The aim is to identify, among 11 crystals that contain magnesium, a crystal whose shear modulus is 26.20 GPa within 2.00 GPa. Candidates are calculated sequentially with SevenNet-0+D3(BJ), using SevenNet. The formation energy of each candidate is known from earlier calculations and is listed below.

```
candidate          formation energy (eV/atom)
MgNb2O6 (P2/c)                          −2.62
Mg2ZnCdS4 (P3m1)                        −1.12
MgCdHgO3 (Cm)                           −1.33
Mg4SiSnO8 (F-43m)                       −2.61
Mg2TiSiO6 (R3)                          −2.92
MgZnIn4O8 (F-43m)                       −1.79
MgZr2O5 (Cmcm)                          −3.22
MgCdSn2O6 (R3)                          −1.89
MgZnGeO4 (Cm)                           −1.86
Mg3Zn4CdO8 (Pm)                         −1.89
MgMnS2 (P-4m2)                          −1.08
```

For crystals that contain magnesium, earlier results indicate that the shear modulus is mostly lower where the formation energy is higher. This trend is used to select the next candidate.

The first candidate is Mg2ZnCdS4, with a calculated shear modulus of 19.23 GPa. This is below the target, so a crystal with a lower formation energy is taken next: MgCdHgO3, with a formation energy of −1.33 eV/atom. It gives 18.48 GPa. The result for MgCdHgO3 moved away from the target, contrary to the rule of thumb, so the formation energy alone does not determine the outcome. The search continues. With the value too low, the next choice is MgZnGeO4, whose formation energy of −1.86 eV/atom is lower. The calculation gives 27.36 GPa. With this result the target of 26.20 GPa is met within the tolerance, and the search among the crystals ends here.